This entry searches 10 crystals with the fcc structure for an entropy at 298 K of 59 J/(K·mol of atoms), within 1 J/(K·mol of atoms). Each candidate is calculated in turn with PBEsol in Quantum ESPRESSO. Earlier calculations provide these values of the mean nearest-neighbour distance:

| candidate | mean nearest-neighbour distance (Å) |
|---|---|
| Ru | 2.66 |
| Re | 2.74 |
| Pb | 3.48 |
| Ag | 2.87 |
| Zr | 3.16 |
| La | 3.64 |
| Y | 3.52 |
| Ba | 4.35 |
| Pd | 2.74 |
| Rh | 2.67 |

Among crystals with the fcc structure, those with a larger mean nearest-neighbour distance mostly have a higher entropy at 298 K. The search uses this as a guide. The first candidate is Ru. Its entropy at 298 K comes out at 31 J/(K·mol of atoms). The result is below the target. The next candidate should have a larger mean nearest-neighbour distance. Ba, at 4.35 Å, gives 63 J/(K·mol of atoms). This is too high. A crystal with a smaller mean nearest-neighbour distance is next: Y, with 3.52 Å. It gives 45 J/(K·mol of atoms). Below the target. The search turns to La, whose mean nearest-neighbour distance is 3.64 Å, a larger value. Its result is 59 J/(K·mol of atoms). This is within tolerance. The search ends with La, at 59 J/(K·mol of atoms), after four runs.